Which biaxial strain in the (0001) plane gives W4Se7S (P3m1) a strain normal to the plane of 1.018 %, to within 0.100 %? Calculations with PET-OMAD-S+D3(BJ) in UPET 0.3.1 are used to find out. Consider only -2, -1, +1 and +2 %, since runs at any other setting are not possible here.

We begin at +1 % and obtain −0.474 %. With the value too low, the next setting is chosen on the side indicated by the fact that a crystal that is stretched in a plane usually gets thinner across it. This is −1 %, and the result is 0.478 %. The line through the two most recent results meets the target at roughly −2.1 %. Rounded to an available setting, this is −2 %, giving 0.999 %. The target is met at −2 %, where the calculation gives 0.999 %. This required three runs.